The density of TiB2 (P6/mmm) should come to 4.00 g/cm³, within 0.04 g/cm³. Runs with PET-OMAD-S in UPET 0.3.1 search for the share of Ti replaced by Sc that gives it. Settings are limited to 0, 33.3, 66.7 and 100 %.

The search starts at 100 %, which gives 3.75 g/cm³. The opening run took the outermost setting and fell short of the target. This leaves a single direction open. Moving to 33.3 % gives 4.30 g/cm³. The linear estimate from the last two runs is about 70 %, so the next run is at 66.7 %, the nearest setting: 4.02 g/cm³. That is close enough to the target of 4.00 g/cm³, and the search stops after three runs.

The runs described above are listed below in the order they were made.

```
share replaced (%)  density (g/cm³)
100                            3.75
33.3                           4.30
66.7                           4.02
```